For GeTe (Pnma), the density depends on the biaxial strain in the (001) plane. Using r2SCAN+rVV10 in VASP, we search for the biaxial strain in the (001) plane that gives 6.18 g/cm³, within 0.02 g/cm³. Consider only -1, 0, +1 and +2 %, since runs at any other setting are not possible here.

We begin at +2 % and obtain 5.98 g/cm³. The current result is too low. It is known that stretching a crystal usually lowers its density. The search therefore moves to +1 %, which gives 6.08 g/cm³. Drawing a straight line through the last two results puts the target near 0.0 %. The closest setting available is 0 %. It gives 6.18 g/cm³. The result is within the tolerance of the target value, so no further run is needed. The search took three runs.